At which share of Pd replaced by Ni does the density of Ti2TaPd3Ge3 (Amm2) reach 9.429 g/cm³, within 0.050 g/cm³? Calculations with PBEsol in VASP answer this question. Only the following settings are available for the runs: 0, 33.3, 66.7 and 100 %.

The search begins at 0 %, which gives 9.794 g/cm³. Because the opening run already used the outermost setting and came out too high, the search could move in one direction only. The next run used 66.7 %, with the result 9.333 g/cm³. With the target bracketed by 0 % and 66.7 %, the run at 33.3 % follows, giving 9.582 g/cm³. Although 9.429 g/cm³ lies between the results for 33.3 % and 66.7 %, two neighbouring settings, neither is within the tolerance, and the search stops without a match. The nearer is 66.7 %, giving 9.333 g/cm³. Linear interpolation between them reaches the target at about 54 %.